We look for the biaxial strain in the (100) plane at which Ga4SbAsP2 (Pmm2) has a band gap of 0.334 eV, within 0.020 eV, using PBEsol calculations in GPAW. Before these calculations, the crystal structures had been relaxed with PBE. Calculations are available only at the following settings: -2, -1, 0 and +2 %.

Starting at 0 %, the run gives 0.191 eV. The value is below the target, but the direction is not yet known, so we try +2 %. This gives 0.000 eV. Since the last step led away from the target, we turn to −2 % and obtain 0.391 eV. A straight line through the last two runs reaches the target at about −1.4 %. The nearest available setting is −1 %, which gives 0.345 eV. The search is complete, since the result now meets the target of 0.334 eV within the tolerance. It used four runs.